### Finding the strain along [11-20] under uniaxial stress that gives GaInAsP (R3m) the uniaxial stress we want

At which strain along [11-20] under uniaxial stress does GaInAsP (R3m) reach a uniaxial stress of 0.58 GPa, within 0.10 GPa? I worked this out with MACE-MPA-0 calculations in MACE 0.3.16. Only -1.5, -0.75, +0.75 and +1.5 % are available as settings for these runs.

Starting at -1.5 %, the calculation gave -1.19 GPa. With the current value too low, and given that more stretching needs more tensile stress, the sensible next step was -0.75 %. It produced -0.58 GPa. A straight line through the last two runs reaches the target at about +0.68 %. The nearest setting available is +0.75 %, which gave 0.57 GPa. Since that falls inside the tolerance, no further runs were needed. In total it took three runs.